Finding a target band gap among crystals of space group I4/mmm that contain oxygen

Which of these 8 crystals of space group I4/mmm that contain oxygen has a band gap of 1.0 eV, to within 0.1 eV? We find out by calculating candidates one after another with PBEsol in ABINIT.

The volume per atom for each candidate is already known from earlier calculations:

\begin{tabular}{lr}
\hline
candidate & volume per atom (Å³) \\
\hline
CaO2 & 11.854 \\
BaO2 & 16.210 \\
SiO2 & 17.544 \\
SrO2 & 13.596 \\
Bi2TeO2 & 19.955 \\
Mg3ZnO4 & 9.435 \\
BaLi2Ta2O7 & 11.931 \\
Y2TeO2 & 18.595 \\
\hline
\end{tabular}

Among crystals of space group I4/mmm that contain oxygen, those with a larger volume per atom mostly have a smaller band gap, judging by earlier results. That shapes which candidate we try.

1. Our first run is on Bi2TeO2, which gives 0.0 eV.
2. Below target, so on to SiO2, where the volume per atom is smaller (17.544 Å³). It gives 5.5 eV.
3. A straight line through the last two results puts the target at a volume per atom of about 19.517 Å³. Of the crystals left, Y2TeO2 comes nearest, at 18.595 Å³, and it gives 1.0 eV.

The search is done, since this crystal is the match. Total: three runs.